The search covers 14 crystals that contain ruthenium, looking for a Sommerfeld coefficient of 3.2 mJ/(K²·mol of atoms) within 0.2 mJ/(K²·mol of atoms), and each candidate is calculated individually with PBEsol+DMFT in w2dynamics. The crystal structures were relaxed beforehand with r2SCAN. The DMFT results are for the paramagnetic state at 600 K.

Here are the values of maximum instantaneous d-shell moment for the candidates, all from earlier calculations:

```
candidate                  max. instantaneous moment of a d shell (μB)
RuW (Cmmm)                                                        1.51
Al2Ru (P4/mmm)                                                    1.37
Al2CuRu (Cmme)                                                    1.39
RuSi2 (P4/mmm)                                                    1.39
TaRuPb2O6 (P4/mmm)                                                1.35
RhRu (WC type)                                                    1.62
Ta2Ru (I4/mmm)                                                    1.52
TaCuRu2 (Heusler)                                                 1.49
Al3Ru3W2 (P-6m2)                                                  1.52
SrRuO3 (cubic perovskite)                                         1.78
Al4CuRu (C2/m)                                                    1.38
VRu (CsCl type)                                                   1.89
RuO3 (P6_322)                                                     1.68
Al3Ru2 (I4/mmm)                                                   1.36
```

The choice of candidates is guided by earlier results for crystals that contain ruthenium, in which a larger maximum instantaneous d-shell moment has mostly gone together with a larger Sommerfeld coefficient.

Al2CuRu was calculated first and gives a Sommerfeld coefficient of 1.4 mJ/(K²·mol of atoms).

As the result lies below the target, the search continues with Ta2Ru, where the maximum instantaneous d-shell moment is larger at 1.52 μB, and obtains 3.0 mJ/(K²·mol of atoms).

Since this meets the target value 3.2 mJ/(K²·mol of atoms), the search is finished.